## Finding the biaxial strain in the (010) plane that gives PdPt3Si3Ge (Pm) a chosen in-plane stress

The biaxial strain in the (010) plane is adjusted until the in-plane stress of PdPt3Si3Ge (Pm) lies within 0.500 GPa of -2.678 GPa. Each run uses PET-OMAD-S as implemented in UPET 0.3.1. Runs could be carried out at -3, -1.5, +1.5 and +3 % and at no other setting.

Starting at +1.5 %, the calculation returns 2.297 GPa. It is known that more stretching needs more tensile stress. With the current value too high, this fixes the side on which the next setting lies. The run at -1.5 % gave -2.715 GPa. The result meets the target of -2.678 GPa within the tolerance. No further run is needed, and the search ends after two runs. The setting for exactly -2.678 GPa, interpolated between the runs, is about -1.48 %.